This search runs through 12 crystals of space group I4/mmm one at a time, calculating the density with PBE in VASP, until one gives 8.39 g/cm³ within 0.20 g/cm³.

Known beforehand for all candidates is the mean atomic mass, given here:

```
candidate  mean atomic mass (u)
K5Br4Cl                   55.06
EuZn2Ge2                  85.60
LaPd2Ge2                  99.40
TaAl2Cu                   74.61
Cd4CF4                    59.74
Cs2NaAgF6                 51.07
Sr2FeO4                   42.15
Na3ScI4F2                 65.95
Pd2BC2                    49.53
Sc2Si2B                   31.38
Ca3Ru2O7                  36.20
GaCu2                     65.61
```

For crystals of space group I4/mmm, earlier results link a higher mean atomic mass to a higher density in most cases. Candidates are chosen with this in mind. The calculation for Na3ScI4F2 comes first and yields 2.45 g/cm³. Since the value is below the target, the search moves to a higher mean atomic mass. LaPd2Ge2, at 99.40 u, yields 8.33 g/cm³. This matches 8.39 g/cm³ within the tolerance. The search ends here.